I go through 14 crystals of two elements one by one, calculating the phonon-limited resistivity at 300 K with PBEsol in the unnamed plane-wave code, until one is within 0.80 μΩ cm of 8.61 μΩ cm.

For each candidate the Drude plasma energy is already known from earlier calculations, as follows.

```
candidate           Drude plasma energy (eV)
Cu2Pd (I4/mmm)                         6.574
OsB2 (P6_3/mmc)                        3.879
W2Mo (P-3m1)                           7.987
CaMg3 (Fm-3m)                          5.014
NbW4 (R-3m)                            7.236
TaMo2 (P4/mmm)                         7.368
PtMo (Pmma)                            5.112
Pt3Ir (P-6m2)                          6.798
NbMo2 (I4/mmm)                         7.457
AgAu3 (P-3m1)                          8.423
RhRu2 (CdI2 type)                      8.813
CdPd (WC type)                         6.673
Pt2B (Pnnm)                            5.641
MgPd3 (Cu3Au type)                     6.004
```

I go by a trend from earlier results for crystals of two elements: the ones with a higher Drude plasma energy mostly have a lower phonon-limited resistivity at 300 K.

1. I start with AgAu3: 2.77 μΩ cm.
2. That is below the target. I move to a lower Drude plasma energy and take NbMo2 (7.457 eV), which gives 4.79 μΩ cm.
3. A straight line through the last two results puts the target at a Drude plasma energy of about 5.630 eV. Of the candidates left, Pt2B is nearest (5.641 eV), and it gives 12.87 μΩ cm.
4. Drawing a straight line through the last two points, I expect the target near a Drude plasma energy of 6.598 eV. I take Cu2Pd (6.574 eV) and get 2.26 μΩ cm.
5. Linear estimate: a Drude plasma energy of about 6.016 eV. Among the remaining crystals MgPd3 comes closest at 6.004 eV. It gives 8.95 μΩ cm.

This crystal meets the target of 8.61 μΩ cm, and the search is over.